Target: an electron mean free path at 300 K of 13.9 nm, within 0.6 nm, among 11 crystals that contain niobium. Each candidate is calculated in turn using r2SCAN in the unnamed plane-wave code. Below is the Fermi velocity of each candidate, taken from earlier calculations.

```
candidate   structure  mean Fermi velocity (×10⁵ m/s)
Nb2GaC           R-3m                           5.037
ZrNbCN           P3m1                           4.881
NbMo3           Fm-3m                           7.091
NbMo3          P4/mmm                           7.446
NbVN2           P-6m2                           3.314
NbIr3      Cu3Au type                           6.560
TiNbAl2        I4/mmm                           4.300
NbRuGe          P-6m2                           6.005
NbMo        CsCl type                           8.669
TaNb        CsCl type                           5.561
TaNbCN           Pmm2                           3.834
```

Among crystals that contain niobium, a higher Fermi velocity has mostly gone with a longer electron mean free path at 300 K in earlier results. The choice follows this.

The search starts with NbMo, which gives 15.4 nm.

That is too high. The next candidate has a lower Fermi velocity: NbMo3 (P4/mmm) (7.446 ×10⁵ m/s), which gives 18.8 nm.

Against the rule of thumb, NbMo3 (P4/mmm) lands further from the target. The Fermi velocity alone does not decide the outcome, and the search goes on. As the value is above the target, NbRuGe is chosen next for its lower Fermi velocity of 6.005 ×10⁵ m/s. It yields 4.1 nm.

A linear estimate from the last two results places the target near a Fermi velocity of 6.966 ×10⁵ m/s. The closest remaining candidate is NbMo3 (Fm-3m), at 7.091 ×10⁵ m/s, which gives 13.7 nm.

The search ends with this crystal, which meets the target after four runs.